The biaxial strain in the (0001) plane at which ZrHfAl4C5 (R3m) attains a specified density

At which biaxial strain in the (0001) plane does the density of ZrHfAl4C5 (R3m) reach 5.53 g/cm³, within 0.01 g/cm³? This is determined here through MACE-MPA-0 calculations in MACE. Only the settings -1.6, -0.8, 0, +0.8 and +1.6 % are accessible to the calculations.

A first calculation is made at 0 %, with the result 5.47 g/cm³. At this stage the result is too low. It is known that stretching a crystal usually lowers its density. The search therefore moves to -0.8 %, where the value is 5.53 g/cm³. This meets the target within the tolerance. The search concludes after two runs.